Setting the biaxial strain in the (0001) plane to reach a chosen volume per atom in LuMn6Sn6 (P6/mmm)

This section looks at the volume per atom of LuMn6Sn6 (P6/mmm). We look for the biaxial strain in the (0001) plane where it equals 17.84 Å³, within 0.04 Å³. All runs use PBE in GPAW. Only the following settings are possible for the runs: -1, 0, +1 and +2 %.

The first run is at 0 %. It gives 17.56 Å³.

The value so far is too low. We know that stretching a crystal usually gives it more volume. So the next run used +1 %. It gave 17.85 Å³.

That is close enough to the target of 17.84 Å³. The search stops here.

If we interpolate between the runs, the value would be exactly 17.84 Å³ at about +0.97 %.